This search goes through 12 films with (11-20) faces that contain nickel looking for a surface energy of 1.21 J/m², within 0.05 J/m². We run EAM in LAMMPS 22 Jul 2025 on one candidate at a time.

From previous calculations we know the mean nearest-neighbour distance for every candidate. Here they are:

| candidate | crystal structure | film | mean nearest-neighbour distance (Å) |
|---|---|---|---|
| Al4NiCu2(11-20) | R3m | 5.5 Å | 2.5665 |
| Al6Ni(11-20) | R-3m | 4.2 Å | 2.6817 |
| Al7Ni(11-20) | P-6m2 | 4.2 Å | 2.6863 |
| AlCoNi(11-20) | P3m1 | 3.9 Å | 2.4563 |
| Ni(11-20) | hcp | 6.1 Å | 2.4515 |
| FeNiPt(11-20) | P3m1 | 5.3 Å | 2.4913 |
| Ni2Pd(11-20) | P-3m1 | 3.9 Å | 2.4803 |
| NiPd(11-20) | WC type | 8.0 Å | 2.5361 |
| FeCo2Ni4(11-20) | R-3m | 4.9 Å | 2.4642 |
| FeNiCu(11-20) | P3m1 | 6.2 Å | 2.4748 |
| Ni2Cu5(11-20) | R-3m | 3.8 Å | 2.4942 |
| CoNiPt(11-20) | P3m1 | 4.0 Å | 2.4920 |

Among films with (11-20) faces that contain nickel, a larger mean nearest-neighbour distance has mostly gone with a lower surface energy in earlier results, so that is our guide here.

Starting with FeNiCu(11-20), we get a surface energy of 1.81 J/m².

Too high. Going to a larger mean nearest-neighbour distance, we tried Al4NiCu2(11-20) (2.5665 Å) and got 1.27 J/m².

The value is too high, so we went for Al6Ni(11-20), which has a larger mean nearest-neighbour distance of 2.6817 Å. It gives 1.22 J/m².

This is the one we were looking for, found after three runs.